A target minimum direct gap among crystals of space group R3

The aim is to find, among 14 crystals of space group R3, one whose minimum direct gap comes to 2.02 eV, within 0.20 eV. I ran HSE06@PBE in GPAW for one candidate at a time. All structures come from an earlier relaxation with r2SCAN, and I used them as they were.

The mean atomic mass of each candidate was already known. I list it below.

```json
[
  {"candidate": "Cd2SiGeO6", "mean atomic mass (u)": 42.15},
  {"candidate": "La2LuInO6", "mean atomic mass (u)": 66.36},
  {"candidate": "LuAlGa2S6", "mean atomic mass (u)": 53.38},
  {"candidate": "Ag3SBr", "mean atomic mass (u)": 87.11},
  {"candidate": "CsCdAs3O6", "mean atomic mass (u)": 51.46},
  {"candidate": "LuAlGa2O6", "mean atomic mass (u)": 43.74},
  {"candidate": "Si5Ge7", "mean atomic mass (u)": 54.07},
  {"candidate": "AlGa5N6", "mean atomic mass (u)": 38.30},
  {"candidate": "AlGa2InO6", "mean atomic mass (u)": 37.72},
  {"candidate": "YAl3O6", "mean atomic mass (u)": 26.58},
  {"candidate": "CsZnAs3O6", "mean atomic mass (u)": 47.19},
  {"candidate": "Ag6AsPS6", "mean atomic mass (u)": 67.53},
  {"candidate": "AlGa3O6", "mean atomic mass (u)": 33.21},
  {"candidate": "Ge7Te6Se", "mean atomic mass (u)": 96.64}
]
```

Earlier results show that, among crystals of space group R3, a higher mean atomic mass mostly goes with a smaller minimum direct gap. This guided which candidate I tried next. For the first candidate, La2LuInO6, I obtained 5.56 eV. Too high. I picked Ge7Te6Se next, with a higher mean atomic mass of 96.64 u, and obtained 1.10 eV. The last two results place the target at a mean atomic mass of about 90.39 u on a straight line. Nearest among the remaining crystals is Ag3SBr (87.11 u), which gave 1.89 eV. This crystal is the one I was looking for, so the search ends here.